Calculations with PET-OMat-S, performed in UPET for one candidate at a time, are used to find which of 12 crystals that contain lanthanum has a density of 3.99 g/cm³ to within 0.20 g/cm³. The candidates are listed below together with their mean atomic mass, which is known beforehand.

| candidate | structure | mean atomic mass (u) |
|---|---|---|
| LaMg2Pd9 | R-3m | 95 |
| LaYH6O6 | P-6 | 24 |
| La2PdO4 | I4/mmm | 64 |
| La3Ru8B6 | Fmmm | 76 |
| La2NiPdSi4 | Amm2 | 69 |
| LaGaO3 | Pnma | 51 |
| LaYRu6Sn4 | P6/mmm | 109 |
| LaInAu | P-62m | 150 |
| LaSbTe | P4/nmm | 129 |
| LaNiAg | P-62m | 102 |
| Li6LaSc | R-3m | 28 |
| KLaHf2O6 | Pmm2 | 63 |

Earlier results for crystals that contain lanthanum show that those with a higher mean atomic mass mostly have a higher density. This guides the choice of candidates.

The first candidate is LaInAu, with a calculated density of 9.65 g/cm³.

Since the result is too high, the search moves to a lower mean atomic mass. The candidate LaGaO3, whose mean atomic mass is 51 u, gives 6.95 g/cm³.

As the result exceeds the target, the next candidate should have a lower mean atomic mass. LaYH6O6, at 24 u, is chosen and yields 4.06 g/cm³.

The search among the crystals is therefore complete, with this crystal meeting the target of 3.99 g/cm³.